The aim here is to find which of 9 crystals of space group Pmc2_1 has a density of 8.7 g/cm³ within 0.3 g/cm³, calculating the density with PBE+D3(BJ) in GPAW 26.7.0 for one candidate at a time.

The mean atomic mass, already known for each candidate, is listed in the following table.

```
candidate,mean atomic mass (u)
Sb2SeSI2,101.4
SO2,21.4
LiHO,8.0
Sn2SeS3,68.8
W2TeS3,98.6
TeO2,53.2
SeO2,37.0
LiHS,13.3
WMoTeSe3,107.4
```

For crystals of space group Pmc2_1, previous results indicate that the density is mostly higher when the mean atomic mass is higher, and the search made use of this.

The search begins with LiHS, which gives a density of 1.5 g/cm³. Since the result lies below the target, the next candidate has a higher mean atomic mass. It is WMoTeSe3, at 107.4 u, and it gives 8.5 g/cm³. This crystal meets the target within the tolerance and ends the search.